At which pressure does the Grüneisen parameter of Zr (hcp) come to 0.820, within 0.010? The question was answered with PBEsol calculations carried out in VASP. Runs are available at 0, 1.5, 3 and 4.5 GPa and at no other settings, which means the setting in question can only be one of these.

The initial run is made at 3 GPa and gives 0.719. This is too low, and since one run alone does not show which way to go, a second run is made at 4.5 GPa, giving 0.643.

From a straight line through the last two runs, the target should be reached at about 1.0 GPa. The next run is therefore made at 1.5 GPa, the nearest setting available, and gives 0.794. The change went the right way but fell short, and a run further along, at 0 GPa, yields 0.869. No available setting met the tolerance. The target 0.820 lies between the results for 0 GPa and 1.5 GPa, which are neighbours among the settings, but neither came close enough. The nearer of the two is 1.5 GPa, at 0.794, and a straight line between the two results reaches the target at about 1.0 GPa.